# Locating the strain along [100] under uniaxial stress that yields a desired mean nearest-neighbour distance for Ru2SiGe (P2_1)

We determine the strain along [100] under uniaxial stress at which Ru2SiGe (P2_1) attains a mean nearest-neighbour distance of 2.4283 Å to within 0.0004 Å, using MACE-MPA-0 in MACE 0.3.16. The accessible settings are restricted to 0, +1.5, +3 and +4.5 %.

We start at 0 % and obtain 2.4309 Å. The first run used a setting at one end of the available range and gave a value above the target, so only settings on one side remain. The next run, at +3 %, gives 2.4250 Å.

A linear estimate from the last two points places the target near +1.3 %. We run the closest setting, +1.5 %, and obtain 2.4282 Å. This lies within the tolerance, and the search ends after three runs.